Search over thickness of a hydrogen-capped film with (111) faces for a set ionisation energy of Ge (diamond)

The question is which thickness of a hydrogen-capped film with (111) faces brings the ionisation energy of Ge (diamond) to 4.61 eV, within 0.01 eV. Calculations with PBEsol in GPAW answer it. The set of possible settings is limited to 6.6, 9.8, 13.1 and 16.4 Å.

Run one is at 13.1 Å. It gives 4.40 eV. This undershoots the target. A second setting, 16.4 Å, tests the direction. The result is 4.35 eV. The step increased the distance to the target. The search reverses to 9.8 Å, which gives 4.47 eV. The last step helped but fell short. At 6.6 Å, further along, the result is 4.61 eV. This meets the target of 4.61 eV within the tolerance. The search stops after four runs.